Adjusting biaxial strain in its plane to reach a specified electron affinity in GeS (single layer)

At which biaxial strain in its plane does the electron affinity of GeS (single layer) reach 3.580 eV, within 0.010 eV? Calculations with PBEsol in Quantum ESPRESSO 7.5 are used to find it. Structure relaxation was done separately, with PBE, before these calculations. The choice of setting is restricted to -3, -1.5, 0, +1.5 and +3 %.

Run 1, at -1.5 %: 3.518 eV.
Since one run cannot show the direction, and the value is below the target, the next run is at 0 %. It yields 3.474 eV.
A linear estimate from the last two runs puts the target near -3.6 %. The next run is at -3 %, the closest setting available, and gives 3.581 eV.
That meets the target of 3.580 eV. Search complete.

The following table gives all runs in the order in which they were carried out.

```
strain (%)	electron affinity (eV)
-1.5	3.518
0	3.474
-3	3.581
```